## Setting the shear strain between [001] and [010] to match a wanted minimum direct gap for YScIn2N4 (Cm)

The question here is at which shear strain between [001] and [010] the minimum direct gap of YScIn2N4 (Cm) reaches 2.237 eV, within 0.004 eV. We answer it with HSE06 calculations in VASP. The geometries going into these calculations come from a prior relaxation with r2SCAN. You can choose from 0, +1.5, +3 and +4.5 %. Other settings cannot be run.

To begin, we calculate at 0 %. The result is 2.322 eV. With the first run at the end of the range already too high, every remaining candidate lies on one side. The workflow picks +3 % and obtains 2.276 eV.

A straight line through the last two runs reaches the target at about +5.5 %. The nearest available setting is +4.5 %, which gives 2.237 eV. The result falls within the tolerance, which completes the search.